## Which share of Sn replaced by Ge gives Sn2O3 (R-3) the right median optical transition energy

At which share of Sn replaced by Ge does Sn2O3 (R-3) reach a median optical transition energy of 6.903 eV, within 0.080 eV? We answer that by running r2SCAN+rVV10 calculations in VASP 6.6.1. Keep in mind that the choices are 0, 25, 50, 75 and 100 %. We can't do a run at any other setting.

We start at 75 % and get 7.713 eV. That's too high, and from one run we can't tell which way to go, so we try 100 %. It gives 8.053 eV. A straight line through the last two runs hits the target at about 15 %. The nearest setting we can use is 25 %, which gives 6.909 eV. This is close enough to 6.903 eV, within the tolerance, so the search is done after three runs.